Among 17 crystals of three elements, one with a shear modulus of 16 GPa, within 2 GPa, was sought. Candidates were calculated one after another with CHGNet 0.3.0, using the chgnet package. Below, each candidate is listed with its mean nearest-neighbour distance, taken from earlier calculations.

| candidate | structure | mean nearest-neighbour distance (Å) |
|---|---|---|
| Mn3SO6 | R-3 | 1.8568 |
| CsGeBr3 | cubic perovskite | 3.0320 |
| MgZn2O3 | P3m1 | 1.9970 |
| Y3InN4 | Cmmm | 2.4315 |
| TaVO4 | I-4m2 | 2.0008 |
| Mg2Cd3Te5 | I-4m2 | 2.8372 |
| VGaO4 | Cmmm | 1.9029 |
| FeSbO3 | R3c | 2.0205 |
| NiCu5O8 | R-3m | 1.9400 |
| CsMnF3 | cubic perovskite | 2.3697 |
| Mg2SeS | P-4m2 | 2.5055 |
| ZnCd3Te4 | P-43m | 2.7597 |
| ZnCdO2 | Cm | 2.0705 |
| MgCrO3 | cubic perovskite | 2.0378 |
| HfSO | P2_13 | 2.2518 |
| Ga2BAs3 | P3m1 | 2.2788 |
| MnNF | Pmn2_1 | 1.9280 |

Earlier results for crystals of three elements showed that those with a larger mean nearest-neighbour distance mostly had a lower shear modulus, and this guided the choice of candidates. The calculation for HfSO, the starting candidate, gave 20 GPa. A candidate with a larger mean nearest-neighbour distance was needed because the result was too high. Ga2BAs3, with 2.2788 Å, gave 16 GPa. With this result the crystal sought was found, and no further candidates were calculated.